## Search among crystals of space group C2/c that contain oxygen for a given band gap

A band gap of 4.56 eV, within 0.20 eV, is the target for a search among 11 crystals of space group C2/c that contain oxygen. The calculations use PBE in ABINIT, one candidate after another. The mean atomic mass of the candidates, known in advance, is listed below.

```
candidate  mean atomic mass (u)
SiO2                      20.03
CO2                       14.67
CaGa4O7                   35.91
Si2GeO6                   24.98
Si2SnO6                   30.10
GeO2                      34.88
LiTaO3                    47.18
NaSbO2                    44.19
Li2ZrO3                   25.52
YNbO4                     40.97
SnO2                      50.24
```

Among crystals of space group C2/c that contain oxygen, a higher mean atomic mass has mostly gone with a smaller band gap in earlier results, and the search uses this as a guide.

The first candidate is Si2SnO6, with a band gap of 2.96 eV.

The value is too low. With a lower mean atomic mass of 20.03 u, SiO2 is next and gives 5.62 eV.

By a linear estimate, the target lies at a mean atomic mass of about 24.04 u. The next candidate is Si2GeO6, nearest at 24.98 u, with a result of 3.35 eV.

The search ends without a match. From the results so far and the rule that guided the search, the wanted crystal should have a mean atomic mass between 20.03 u and 24.98 u, yet no untried candidate falls in that range. The closest result was 5.62 eV, for SiO2.